The band gap of CrFeBr6 (single layer) should come to 0.337 eV, give or take 0.004 eV. We vary the biaxial strain in its plane and compute the band gap with revPBE in Quantum ESPRESSO 7.5. Before the calculations, the structures were relaxed with PBEsol. The available settings are -1.6, -0.8, 0, +0.8 and +1.6 %. No other settings can be run.

Starting at +1.6 % yields 0.399 eV.

After a first run at the end of the range that came out too high, only one direction is left. +0.8 % gives 0.381 eV.

A straight line through the last two points gives about -1.16 %. The nearest available setting is -0.8 %. It yields 0.337 eV.

At -0.8 %, the value is 0.337 eV, close enough to 0.337 eV. Total: three runs.